This section searches 13 sheets that contain iodine for an effective electron mass of 0.31 mₑ within 0.01 mₑ, calculating one candidate after another with r2SCAN+D3(BJ) in VASP 6.6.1.

For each candidate, the minimum direct gap is available from earlier calculations. The values are these:

| candidate | form | minimum direct gap (eV) |
|---|---|---|
| SbI3 | single layer | 2.55 |
| PbI2 | 2 layers | 2.90 |
| Cd2I3Cl | 2 layers | 2.54 |
| Hg3AsSe3SI | 3 layers | 0.98 |
| BiI3 | single layer | 3.06 |
| MgZnI4 | single layer | 2.80 |
| BiTeI | single layer | 2.23 |
| CdI2 | single layer | 3.12 |
| BiSbS2I2 | 2 layers | 1.95 |
| ZrIN | single layer | 1.77 |
| MgI2 | single layer | 4.73 |
| CuI | 5 layers | 2.16 |
| HgI2 | 2 layers | 1.84 |

In earlier results for sheets that contain iodine, the effective electron mass mostly rises with the minimum direct gap: a larger minimum direct gap goes with a larger effective electron mass. The candidates are chosen accordingly.

The first candidate is BiI3, with an effective electron mass of 0.44 mₑ.

Since the value lies above the target, ZrIN is chosen for its smaller minimum direct gap of 1.77 eV. It yields 0.30 mₑ.

The tolerance is met, and this crystal is the one looked for. The search took two runs.